**Exercise: a search through crystals that contain zirconium for a chosen band gap**

Using HSE06 in VASP 6.6.1, we look for a crystal with a band gap of 3.78 eV, within 0.20 eV, among 11 crystals that contain zirconium. The candidates are calculated one by one. The structures used here come from an earlier relaxation with r2SCAN.

The following table gives the known mean atomic mass for each candidate.

| candidate | structure | mean atomic mass (u) |
|---|---|---|
| ZrSn2Pb3O9 | Amm2 | 72.95 |
| ZrO2 | Pca2_1 | 41.07 |
| Zr3TiO8 | Pmm2 | 37.46 |
| ZrHf2Pb3O9 | Cm | 80.92 |
| ZrZnO3 | R-3 | 40.92 |
| BaCaZr2O6 | P4/mmm | 45.59 |
| Sr2ZrSnO6 | Fm-3m | 48.12 |
| ZrRuPb2O6 | P4/mmm | 70.27 |
| ZrHf2W3N6 | P3 | 90.31 |
| ZrHf3Se8 | Pmmm | 104.87 |
| Ba2ZrPbO6 | Fm-3m | 66.91 |

For crystals that contain zirconium, a higher mean atomic mass mostly goes with a smaller band gap, according to earlier results. This helps us decide which candidate to try.

1. For ZrHf2W3N6, our first candidate, the calculation gives 0.00 eV.
2. Too low. Next is Sr2ZrSnO6, whose mean atomic mass is lower, at 48.12 u. Its result is 5.86 eV.
3. A straight line through the last two results puts the target at a mean atomic mass of about 63.10 u. Of the remaining candidates, Ba2ZrPbO6 (66.91 u) comes nearest, and it gives 3.85 eV.

That meets the target of 3.78 eV within the tolerance, so this is the crystal we wanted.